This section finds the share of Cu replaced by Mg that gives Cu2O (Pn-3m) a distance to the site's neighbours of 1.946 Å, within 0.006 Å. All runs used PET-OMat-S as implemented in UPET. Only 0, 6.25, 12.5 and 25 % are available as settings for the runs.

A first calculation at 25 % yields 1.961 Å. Since the first run used an extreme setting and came out too high, the search could only continue in one direction. 12.5 % was next and gave 1.933 Å. 12.5 % and 25 % are adjacent settings, and the target of 1.946 Å falls between their results. Neither result lies within the tolerance. The search therefore ends without a match. The nearest result is 1.933 Å, from 12.5 %. By linear interpolation, the target would be reached near 18.3 %.